At which share of As replaced by P does the shear modulus of TaAs (I4_1md) come to 110 GPa, within 1 GPa? Calculations with PET-OMat-S, run in UPET, are used to answer this. Only the settings 0, 25, 50, 75 and 100 % can be used for runs.

The search begins at 25 %, which gives 100 GPa. This is too low. With one run, the direction is not yet known, so a second run is made at 50 %, giving 105 GPa. The last two runs, joined by a straight line, point to about 75 %. At 75 %, the nearest available, 110 GPa is obtained. This result lies within the tolerance, so no further runs are needed. Total: three runs.